## How the biaxial strain in the (001) plane changes the minimum direct gap of ScAl2InN4 (I-4)

In this example we search for a value of the biaxial strain in the (001) plane. At that value, the minimum direct gap of ScAl2InN4 (I-4) should be 3.046 eV, give or take 0.007 eV. We use LDA in CP2K for every run. Keep in mind that only a few settings are available. They are -1, 0, +1 and +2 %.

At 0 %, the first calculation yields 3.012 eV. The target is higher than this. With only one run, the direction is unknown. So we also calculate at +1 %, which yields 2.973 eV. The last two runs define a straight line. That line hits the target near −0.9 %. We run at −1 %, the nearest setting, and obtain 3.045 eV. We have hit the target within the tolerance. The search is over.

The table below lists every run described above, in the order in which it was made.

| strain (%) | minimum direct gap (eV) |
|---|---|
| 0 | 3.012 |
| 1 | 2.973 |
| −1 | 3.045 |